**The density of BaSrHf2O6 (Fm-3m) as a function of biaxial strain in the (110) plane: locating a target value**

We want to find the biaxial strain in the (110) plane at which BaSrHf2O6 (Fm-3m) has a density of 7.58 g/cm³, to within 0.01 g/cm³. The calculations are done with MACE-MPA-0 in MACE. No settings other than -0.8, 0, +0.8 and +1.6 % can be used for a run.

Run 1 is made at 0 %. Result: 7.74 g/cm³. Known from physics: stretching a crystal usually lowers its density. With the current value too high, the search moves to +1.6 % and obtains 7.58 g/cm³. With this, the target of 7.58 g/cm³ is met within the tolerance, and the search stops.